Among 12 crystals of space group R-3m, I looked for one with an elastic constant C33 of 40 GPa (within 10 GPa), calculating the candidates one after another with PET-MAD-S 1.6 in UPET 0.3.1.

For each candidate, the mean nearest-neighbour distance is known from previous calculations and is shown below.

| candidate | mean nearest-neighbour distance (Å) |
|---|---|
| VMoC2 | 2.1128 |
| Zn6AsP3 | 2.4517 |
| Nb2SiC | 2.3215 |
| Zr2HfMoF12 | 2.0288 |
| Li4AsF | 2.1591 |
| KNaI2 | 3.3176 |
| Ta2SiC | 2.3105 |
| KLaTe2 | 3.3245 |
| V2SiC | 2.1600 |
| CsLuF4 | 2.3159 |
| Zn4GaInOs2 | 2.6011 |
| KScTe2 | 3.0917 |

For crystals of space group R-3m, earlier results show that the elastic constant C33 is mostly lower where the mean nearest-neighbour distance is larger, so the search follows that trend. Starting with Zn6AsP3, the calculation gives 136 GPa. As the result lies above the target, the search continues with Zn4GaInOs2, where the mean nearest-neighbour distance is larger at 2.6011 Å, and obtains 239 GPa. For Zn4GaInOs2 the value went the wrong way despite the rule of thumb, which shows that the mean nearest-neighbour distance alone does not decide the outcome. Even so, the search goes on. Being too high, this calls for a candidate with a mean nearest-neighbour distance that is larger. KNaI2, at 3.3176 Å, gives 25 GPa. That is too low, so the next candidate should have a mean nearest-neighbour distance that is smaller: KScTe2, with 3.0917 Å. It gives 46 GPa. This is the one we were after, which ends the search after four runs.